The question addressed was at which share of N replaced by P the density of BN (wurtzite) attains 3.00 g/cm³, within 0.03 g/cm³. It was answered by PET-OMAD-S calculations performed with UPET 0.3.1. No runs can be carried out except at 0, 25, 50, 75 and 100 %.

The search was started at 0 %. The result was 3.51 g/cm³. A value above the target was obtained in the first run, which used a setting at one end of the range. The search is therefore continued on the one remaining side, with 50 %. The result is 3.20 g/cm³. Drawing a straight line through the last two points yields about 82 % for the target. The next run was therefore performed at 75 %, giving 3.08 g/cm³. According to a straight line through the last two runs, the target lies at about 92 %. The closest setting available, 100 %, gave 3.00 g/cm³. The tolerance is met, and the search is concluded with four runs in total.